# Tuning the volume per atom of TiNiSn (half-Heusler) through the pressure

For TiNiSn (half-Heusler), the pressure is varied until the volume per atom reaches 16.4 Å³ within 0.1 Å³. Each run is an r2SCAN calculation in VASP 6.6.1. The data set covers 0, 2.5, 5 and 7.5 GPa and no intermediate settings.

A first calculation at 0 GPa yields 17.2 Å³. So far the result is too high, and pressure lowers the volume per atom. This points to 2.5 GPa as the next setting. It gives 16.9 Å³. A straight line through the last two runs reaches the target at about 6.7 GPa. The nearest available setting is 7.5 GPa, which gives 16.4 Å³. Since this lies within the tolerance of the target, no further runs are needed.